Among 16 crystals that contain niobium, the search looks for a formation energy of -0.870 eV/atom, allowing 0.050 eV/atom. Each candidate is calculated separately with PET-OMAD-S in UPET. The table lists the mean nearest-neighbour distance of every candidate, taken from earlier calculations.

```
candidate    structure  mean nearest-neighbour distance (Å)
NbMoSi4           C2/m                                 2.63
Ti3NbSi8          Pmm2                                 2.49
TaNb3BiAsP2         Pm                                 2.57
ScNbGa2           Pmm2                                 2.80
ZrNb2Mo3N6        P3m1                                 2.18
TiNb7N8           Pmmm                                 2.16
Nb3Au2TeS6       P-62m                                 2.43
TaNbW2C2N2          Pm                                 2.19
NbV3C4           Pm-3m                                 2.11
TaNbW2           F-43m                                 2.78
ScNbCS             R3m                                 2.31
Nb5MoN6           Amm2                                 2.18
ZrHfNb2W2         Pmma                                 2.85
ZrNbN2            R-3m                                 2.22
Hf2TaNbC4       I4/mmm                                 2.24
ScTaNb2Re2        Imm2                                 2.78
```

The choice of the next candidate follows a trend from earlier results for crystals that contain niobium: where the mean nearest-neighbour distance is larger, the formation energy is mostly higher as well.

The calculation for TaNbW2 comes first and yields -0.050 eV/atom. The result exceeds the target. Next comes ScNbCS, whose mean nearest-neighbour distance is smaller at 2.31 Å. Result: -1.173 eV/atom. Linear estimate from the last two results: a mean nearest-neighbour distance of about 2.44 Å. The closest remaining candidate is Nb3Au2TeS6, at 2.43 Å. Result: -0.858 eV/atom. This crystal is the one sought, and the search stops after three runs.